**Which of the crystals of space group C2 has the wanted minimum direct gap**

The question was which of 11 crystals of space group C2 had a minimum direct gap of 4.75 eV, within 0.10 eV. I calculated the minimum direct gap for one candidate at a time with PBE in Quantum ESPRESSO. For each candidate, the formation energy from earlier calculations is shown in the table.

```
candidate     formation energy (eV/atom)
Zr3Hf3Ge2O16                      −2.975
Al2B3As5                          −0.060
Cu4SiCO6                          −1.040
Li4TaSbO6                         −2.071
Na2TaNbO6                         −2.521
Na6TaNbO16                        −1.345
Ge4Se5S3                          −0.277
Li4NbSbO6                         −2.022
LaScSi2O7                         −3.152
SnCO4                             −1.149
Hf2GeO6                           −2.725
```

I relied on a trend seen in earlier results for crystals of space group C2: a higher formation energy mostly came with a smaller minimum direct gap.

I started with Cu4SiCO6, which gave 1.55 eV. The result was below the target, so the next candidate needed a lower formation energy. I chose LaScSi2O7 (−3.152 eV/atom), which gave 4.77 eV. Since that was close enough to 4.75 eV, this crystal was the one sought.